At what pressure does the volume per atom of TiSnPb2O6 (P4/mmm) reach 12.57 Å³, within 0.04 Å³? Calculations with PET-MAD-S 1.6+D3(BJ) in UPET answer this. The available settings are 0, 3, 6 and 12 GPa. No others can be computed.

We start at 0 GPa and get 12.78 Å³. The result is too high, and pressure lowers the volume per atom. So 3 GPa is the next setting. It yields 12.58 Å³. This meets the target, 12.57 Å³, within the tolerance. The search took two runs.